Matching a set formation energy within crystals that contain platinum

For 9 crystals that contain platinum, the question is which one has a formation energy of -0.55 eV/atom, give or take 0.02 eV/atom. The formation energy of each candidate is calculated in turn with PBE in GPAW. Earlier calculations give the volume per atom for every candidate, as listed here.

```
candidate,volume per atom (Å³)
PtW (Pmma),15.5
Co2NiPtSi8 (P2/m),13.9
CoNi2Pt (P4mm),12.3
ZrPtSi (Pnma),16.6
PdPt3Bi8 (R-3),26.5
CoCuPt2 (Pmmm),13.7
NiPt (CsCl type),13.3
HfPtSi2 (Pmc2_1),16.7
Ga3Pt5 (Cmmm),15.3
```

Among crystals that contain platinum, a larger volume per atom has mostly gone with a lower formation energy in earlier results, and the search uses this as a guide. First in line is CoNi2Pt, with a formation energy of -0.01 eV/atom. The result exceeds the target. Moving to a larger volume per atom, the next candidate is ZrPtSi (16.6 Å³), which gives -1.16 eV/atom. A linear estimate from the last two results gives a volume per atom of about 14.3 Å³. With 13.9 Å³, Co2NiPtSi8 is the closest of the remaining crystals, and it yields -0.43 eV/atom. With the result too high, Ga3Pt5 follows, having a larger volume per atom of 15.3 Å³. It gives -0.56 eV/atom. With this result, the search has found its crystal.